# Finding the share of Ge replaced by C that gives Si5Ge6Sn (Cm) the wanted Young's modulus

Here's the question: at which share of Ge replaced by C does the Young's modulus of Si5Ge6Sn (Cm) reach 273.29 GPa, to within 10.00 GPa? We answer it with PET-OMat-S calculations in UPET 0.3.1. The runs available to us cover 0, 16.7, 50, 83.3 and 100 %, and nothing in between.

Our first run is at 50 %, and it returns 169.36 GPa. This falls short of the target. One result alone doesn't tell us which way to go, so a second run at 16.7 % follows and gives 127.37 GPa. That step went the wrong way, so we go to the other side, 83.3 %, and get 276.48 GPa. Close enough to 273.29 GPa, and the search ends after three runs. If we interpolate between the runs, we'd hit exactly 273.29 GPa at roughly 82.3 %.